Objective: find the share of Si replaced by In at which the density of states near the Fermi level of PdPtIr2Si4 (Pm) reaches 0.168 states/eV per atom within 0.004 states/eV per atom. Each run is a PBEsol calculation in VASP. Runs are available only at the following settings: 0, 6.25, 12.5 and 25 %.

Starting at 6.25 %, the result is 0.179 states/eV per atom. The value is too high, and the direction of change is not yet known. A second run at 12.5 % gives 0.185 states/eV per atom.

The opposite direction is required. At 0 %, the value is 0.168 states/eV per atom. This is within the tolerance, and the search ends.